### A search for a given substitution energy among cadmium-doped crystals

Task: among 13 cadmium-doped crystals, find one with a substitution energy of 6.48 eV, within 0.30 eV. Each candidate is calculated separately with r2SCAN+rVV10 in the unnamed plane-wave code.

Known from earlier calculations, the change in volume per atom of each candidate is given in the following table.

| candidate | crystal structure | defect | change in volume (%) |
|---|---|---|---|
| Zn2GaNO2 | Cmc2_1 | Cd-doped, cell of 36 atoms | 2.038 |
| Ge2Sb4Te7Se | Cm | Cd-doped, cell of 28 atoms | -1.492 |
| YScGaN3 | P3m1 | Cd-doped, cell of 24 atoms | 1.272 |
| Ga3InP4 | Amm2 | Cd-doped, cell of 32 atoms | -0.298 |
| Ta2Si | I4/mcm | Cd-doped, cell of 24 atoms | 0.618 |
| CuInS2 | P-4m2 | Cd-doped, cell of 32 atoms | -0.064 |
| YCuO2 | R-3m | Cd-doped, cell of 28 atoms | 0.991 |
| Cu2ZnSnS4 | I-42m | Cd-doped, cell of 40 atoms | 2.588 |
| Cu2AgPS4 | I-42m | Cd-doped, cell of 32 atoms | 3.289 |
| Mg2AlAgTe4 | I-42m | Cd-doped, cell of 40 atoms | 0.812 |
| SnO | P4/nmm | Cd-doped, cell of 32 atoms | -1.769 |
| GeSe | Pnma | Cd-doped, cell of 32 atoms | 0.214 |
| SrTiO3 | I4/mcm | Cd-doped, cell of 40 atoms | 2.646 |

Earlier results for cadmium-doped crystals show that those with a larger change in volume per atom mostly have a higher substitution energy, and this guides the choice.

1. We start with Cd-doped Ge2Sb4Te7Se. Its substitution energy comes out as -0.55 eV.
2. That is too low, so the next candidate should have a larger change in volume per atom: Cd-doped YScGaN3, with 1.272 %. It gives 6.45 eV.

Since the result lies within the tolerance, the search is over and this crystal is the one sought.